Calculations with r2SCAN in VASP were used to find the pressure at which the lattice parameter a of TaVMoO8 (Cm) is 19.6710 Å, within 0.0100 Å. There are no runs outside 0, 2.5, 5, 7.5 and 10 GPa, so intermediate settings cannot be checked.

First run, at 0 GPa: 19.9182 Å. The last value is too high, and pressure usually shortens the lattice parameters. The next setting is therefore 5 GPa, with a result of 19.8017 Å. From a linear estimate the target lies at about 10.6 GPa, so next is 10 GPa, the closest available. It gives 19.6766 Å. This meets the target within the tolerance. Total: three runs.